Finding the biaxial strain in the (0001) plane at which LaYAl2O6 (R32) reaches a given in-plane stress

I looked for the biaxial strain in the (0001) plane at which the in-plane stress of LaYAl2O6 (R32) comes to −5.42 GPa, within 0.70 GPa, using PBE in VASP 6.6.1. The setup allows runs at -1.5, -0.75, +0.75 and +1.5 % and at no other settings.

The first setting is +1.5 %. The result is 6.30 GPa. The value so far is too high. Since more stretching needs more tensile stress, the next run was −0.75 %, which gave −3.40 GPa. The last two runs give a linear estimate of about −1.22 %. The next run is at −1.5 %, the nearest setting, and gives −7.00 GPa. There is no setting that meets −5.42 GPa within the tolerance. The results for the neighbouring settings −1.5 % and −0.75 % lie on either side of it, and neither is close enough. −1.5 % is the closer one, at −7.00 GPa. Joining the two results with a straight line gives about −1.17 % for the target.